### Oxygen-doped crystals: screening for a given change in volume per atom

I looked for a crystal among 10 oxygen-doped crystals with a change in volume per atom of -0.285 %, give or take 0.050 %. Each candidate was calculated in turn with PBEsol in Quantum ESPRESSO. For each candidate, the distance to the site's neighbours from earlier calculations is as follows.

| candidate | crystal structure | defect | mean distance to neighbours (Å) |
|---|---|---|---|
| CaGaN | P4/nmm | O-doped, cell of 24 atoms | 1.91 |
| Cu3NF3 | Pm-3m | O-doped, cell of 28 atoms | 2.16 |
| YSc4N5 | R-3m | O-doped, cell of 30 atoms | 2.34 |
| Zr4HfN5 | Immm | O-doped, cell of 30 atoms | 2.33 |
| ZrTiN | Pmn2_1 | O-doped, cell of 24 atoms | 2.18 |
| TiN | I4/mmm | O-doped, −1% biaxial strain in the (001) plane, cell of 32 atoms | 2.18 |
| LiF | wurtzite | O-doped, cell of 36 atoms | 1.95 |
| NbMoCN | P3m1 | O-doped, cell of 36 atoms | 2.24 |
| LiHF2 | R-3m | O-doped, cell of 32 atoms | 1.07 |
| MgRh6P4 | P-6m2 | O-doped, cell of 33 atoms | 2.50 |

I chose the next candidate using a trend from earlier results for oxygen-doped crystals: where the distance to the site's neighbours is larger, the change in volume per atom is mostly smaller.

The search starts at O-doped Zr4HfN5, whose change in volume per atom is 0.041 %.

To bring the value down I chose O-doped MgRh6P4, with a larger distance to the site's neighbours (2.50 Å). It gives -0.774 %.

By a straight line through the two latest results, the target lies near a distance to the site's neighbours of 2.40 Å. So next is O-doped YSc4N5, at 2.34 Å: -0.316 %.

This crystal is the match, and the search is finished after three runs.